I have 13 crystals that contain molybdenum to choose from, and I want one with a density of states near the Fermi level of 0.500 states/eV per atom within 0.030 states/eV per atom. I compute the density of states near the Fermi level for one candidate at a time, with PBEsol in ABINIT. The crystal structures used here had already been relaxed with PBE before I ran these calculations.

The candidates are listed below with their known values of mean atomic mass.

| candidate | mean atomic mass (u) |
|---|---|
| Hf2VMoSi4 (Pmmm) | 77.0 |
| TiMoN2 (P-6m2) | 43.0 |
| RuMo (P4/mmm) | 98.5 |
| TaMo (Cmmm) | 138.4 |
| Hf3MoN2 (Amm2) | 109.9 |
| Mo3B (Cmcm) | 74.7 |
| RuMo (P-3m1) | 98.5 |
| MoSiC2 (R3m) | 37.0 |
| NbMoCN (P3m1) | 53.7 |
| PtMo3 (Pm-3n) | 120.7 |
| Mo3Si (Fm-3m) | 79.0 |
| RuMo (CsCl type) | 98.5 |
| MoN (NiAs type) | 55.0 |

I used a trend from earlier results for crystals that contain molybdenum. Those with a higher mean atomic mass mostly also have a higher density of states near the Fermi level.

Starting with RuMo (CsCl type), I get 2.265 states/eV per atom for the density of states near the Fermi level.

The value is above the target. I therefore chose MoSiC2, with its lower mean atomic mass of 37.0 u, and got 0.400 states/eV per atom.

Drawing a straight line through the two latest results suggests a mean atomic mass of roughly 40.3 u. The closest remaining crystal is TiMoN2, at 43.0 u, which yields 0.337 states/eV per atom.

The result for TiMoN2 moved away from the target, against the rule of thumb, so the mean atomic mass is not all that counts. I continue the search. Since the result is too low, I moved to NbMoCN, whose mean atomic mass is higher at 53.7 u. The result is 0.190 states/eV per atom.

Against the rule of thumb, NbMoCN took the result further from the target. The mean atomic mass is clearly not the only factor, and the search goes on. Since the result is too low, I moved to Mo3B, whose mean atomic mass is higher at 74.7 u. The result is 0.668 states/eV per atom.

Above target, so the next candidate is MoN, with a lower mean atomic mass of 55.0 u. It gives 0.481 states/eV per atom.

I therefore ended the search here, since this is the crystal I set out to find.